The task is to find the strain along [100] under uniaxial stress at which Li5AgSO2 (P4/mmm) has a mean nearest-neighbour distance of 2.0160 Å, allowing a deviation of 0.0005 Å. To do so, we perform calculations with PBEsol in VASP 6.6.1. It should be kept in mind that runs are possible at -1.5, -0.75, 0, +0.75 and +1.5 % and at no other settings.

We begin at -1.5 % and obtain 2.0032 Å.
The current value is too low. From physics we expect the following: stretching a crystal usually moves its atoms apart. Following this, we continue with 0 % and obtain 2.0136 Å.
Since the last step brought us closer without reaching the target, we continue in the same direction to +0.75 %. The result is 2.0148 Å.
Assuming a straight line through the two most recent points, we expect the target at about +1.50 %. The run at +1.5 %, the nearest available setting, gives 2.0161 Å.
The value agrees with the target of 2.0160 Å within the tolerance, which concludes the search after four runs.